**Tuning the strain normal to the plane of NbW2 (I4/mmm) by biaxial strain in the (001) plane**

Question: at which biaxial strain in the (001) plane does the strain normal to the plane of NbW2 (I4/mmm) reach -1.32 %, within 0.10 %? Calculations with PBE in VASP 6.6.1 answer it. Runs can be made only at -1.6, -0.8, +0.8 and +1.6 %. Settings in between cannot be run.

The first run is at +0.8 %. It gives -0.66 %. Because a crystal that is stretched in a plane usually gets thinner across it and the current value is too high, the next setting to try is +1.6 %. This yields -1.27 %. The run at +1.6 % gives -1.27 %. This meets the target of -1.32 %. The search took two runs.